We look for the pressure at which GaCuO2 (R-3m) has a band gap of 2.638 eV, within 0.010 eV, using HSE06 calculations in the unnamed plane-wave code. All structures were taken after a relaxation with r2SCAN. Calculations are available only at the following settings: 0, 2.5, 5, 7.5 and 10 GPa.

The search begins at 0 GPa, with a result of 2.442 eV. Starting at an extreme setting gave a value below the target. The remaining candidates therefore all lie on one side, and 2.5 GPa is tried next. The result is 2.514 eV. From the last two runs, a linear estimate gives about 6.8 GPa. The closest available setting, 7.5 GPa, yields 2.642 eV. That falls within the tolerance, which ends the search. It took three runs in total.